Minimum direct gap as a selection criterion within crystals that contain chlorine

The aim is to find, among 12 crystals that contain chlorine, a crystal whose minimum direct gap is 1.59 eV to within 0.20 eV. The minimum direct gap was computed with LDA in FLEUR, one candidate at a time. All structures were taken from an earlier relaxation with rev-vdW-DF2. The following table gives the known mean atomic mass of each candidate.

| candidate | structure | mean atomic mass (u) |
|---|---|---|
| AgBiTeCl2 | Cmcm | 103.07 |
| SnPbCl4 | P2/m | 77.95 |
| CdPbCl4 | P2/m | 76.90 |
| MgCl2 | CdI2 type | 31.74 |
| CdGe2Cl6 | P-3m1 | 52.26 |
| ZrSnCl6 | P-31m | 52.83 |
| Tl2ICl | Amm2 | 142.78 |
| Sn4AsClF4 | Cm | 66.12 |
| PbCl2 | Cmce | 92.70 |
| SnCl2 | Pnma | 63.20 |
| In2ICl | Amm2 | 98.00 |
| LiCl | I4/mmm | 21.20 |

In earlier results for crystals that contain chlorine, the mean atomic mass and the minimum direct gap mostly move in opposite directions, so that a higher mean atomic mass goes with a smaller minimum direct gap. We use this to pick candidates.

The search begins with CdGe2Cl6. Its minimum direct gap is 2.58 eV. Too high a value calls for a higher mean atomic mass. The next candidate is CdPbCl4, at 76.90 u, and it gives 3.39 eV. With CdPbCl4, the result went the wrong way, which means the mean atomic mass is not all that counts. We nevertheless continue the search. Since the result is too high, we moved to a higher mean atomic mass and calculated AgBiTeCl2 (103.07 u), obtaining 1.51 eV. That matches the target of 1.59 eV, so this is the crystal sought, found after three runs.